**Finding the pressure that gives Si3Ge3Sn2 (P3m1) a chosen lattice parameter a**

The task: find the pressure at which Si3Ge3Sn2 (P3m1) has a lattice parameter a of 4.04 Å, within 0.01 Å. We calculate with GFN1-xTB in tblite 0.8.0. The answer has to come from a fixed set of settings, because runs are possible only at 0, 2, 4 and 8 GPa.

At 0 GPa, our first run yields 4.12 Å. The value so far is too high. Since pressure usually shortens the lattice parameters, we move to 2 GPa, which gives 4.07 Å. We fit a straight line to the last two runs and read off about 3.2 GPa. The run at 4 GPa, nearest to that, gives 4.04 Å. That meets the target: at 4 GPa the value is 4.04 Å.